## Selection from crystals of space group P-4m2 that contain sulfur by maximum zone-centre phonon frequency without LO shift

From 11 crystals of space group P-4m2 that contain sulfur, a crystal with a maximum zone-centre phonon frequency without LO shift of 247.43 cm⁻¹, within 7.00 cm⁻¹, is to be found. Candidates are calculated singly with PET-MAD-S 1.6 in UPET. For each candidate, the volume per atom from previous calculations is shown in the table below.

| candidate | volume per atom (Å³) |
|---|---|
| Zn2SeS | 21.13 |
| Hg4Te3S | 33.02 |
| Mg2SeS | 24.49 |
| Cd6Te5S | 33.39 |
| ZrSnS4 | 22.05 |
| Zn6Te5S | 26.90 |
| HfSnS4 | 21.83 |
| Hg6Te5S | 33.84 |
| CdZnS2 | 22.30 |
| Hg2SeS | 27.93 |
| MgHgS2 | 24.33 |

Earlier results for crystals of space group P-4m2 that contain sulfur show that those with a larger volume per atom mostly have a lower maximum zone-centre phonon frequency without LO shift. This is used to guide the choice of candidates. The first candidate is Hg4Te3S, with a maximum zone-centre phonon frequency without LO shift of 202.70 cm⁻¹. The result is too low. Hg2SeS, whose volume per atom is smaller at 27.93 Å³, follows and gives 217.42 cm⁻¹. Too low. A smaller volume per atom is chosen next, that of Zn6Te5S (26.90 Å³), which yields 271.30 cm⁻¹. The search was ended without a match. From the results obtained and the rule applied in the search, the wanted crystal is expected to have a volume per atom between 26.90 Å³ and 27.93 Å³, but none of the untried candidates falls in this range. The closest value was found for Zn6Te5S, at 271.30 cm⁻¹.